Tuning the volume per atom of ZrS2 (Pca2_1) by strain along [100] under uniaxial stress

At which strain along [100] under uniaxial stress does ZrS2 (Pca2_1) have a volume per atom of 20.295 Å³, to within 0.010 Å³? We address this with r2SCAN calculations in the unnamed plane-wave code. Calculations could be carried out at -1.5, -0.75, 0, +0.75 and +1.5 % and at no other settings.

At -1.5 %, the calculation yields 20.107 Å³. The value obtained so far is too low. Since stretching a crystal usually gives it more volume, the search moves to 0 %. This run gives 20.216 Å³. Fitting a straight line to the last two runs points to about +1.09 %. We take +0.75 % as the nearest option. The result is 20.272 Å³. The last change helped but was not enough. The next setting is +1.5 %, which gives 20.329 Å³. Between +0.75 % and +1.5 % there is no further setting to try. The target of 20.295 Å³ falls between their results, yet neither is close enough. Of the two, +0.75 % comes closest with 20.272 Å³. A straight line through both results crosses the target at roughly +1.05 %.